Calculations with r2SCAN, performed with VASP, are used to establish at which pressure the volume per atom of Re3B (Cmcm) comes to 11.91 Å³ within 0.03 Å³. The settings open to calculation are restricted to 0, 5, 10, 15 and 20 GPa.

The search is begun at 0 GPa, where 12.35 Å³ is obtained. Because the current result is too high and pressure lowers the volume per atom, the search proceeds to 10 GPa. The value found there is 12.06 Å³. A straight line drawn through the last two points meets the target at about 15.2 GPa. The next run is carried out at the nearest available setting, 15 GPa, with the result 11.92 Å³. This value lies within the tolerance of the target, so the search is concluded after three runs.